To find the pressure that gives TaCr2WP4 (Amm2) a lattice parameter b of 6.244 Å (within 0.002 Å), I ran a series of rSCAN calculations in VASP. Runs can be set up at 0, 3, 6 and 9 GPa, but not at any setting other than these.

Starting at 0 GPa, the calculation gives 6.258 Å.

Here it helps to recall that pressure usually shortens the lattice parameters. The value is currently too high, so the next run uses 3 GPa and gives 6.244 Å.

That is within tolerance of the target, so the search stops here.